# Worked example: the pressure at which WTeS (R3m) reaches a given effective hole mass

The task is to find the pressure at which WTeS (R3m) has an effective hole mass of 0.678 mₑ, within 0.008 mₑ. Each trial is a TASK calculation in GPAW. It should be borne in mind that the atomic positions and cell shapes come from a prior relaxation with PBE+D3(BJ). Only the settings 0, 1, 2 and 4 GPa can be computed. Intermediate values are not available.

Starting at 0 GPa, the result is 0.698 mₑ. The opening run, at an extreme setting, gave too high a value. That leaves settings on a single side. Next is 1 GPa, with a result of 0.657 mₑ. Between 0 GPa and 1 GPa there are no further settings, and although their results straddle 0.678 mₑ, neither is close enough. We report 0 GPa as the closest, at 0.698 mₑ. Drawing a straight line between the two results, the target would be met at about 0.5 GPa.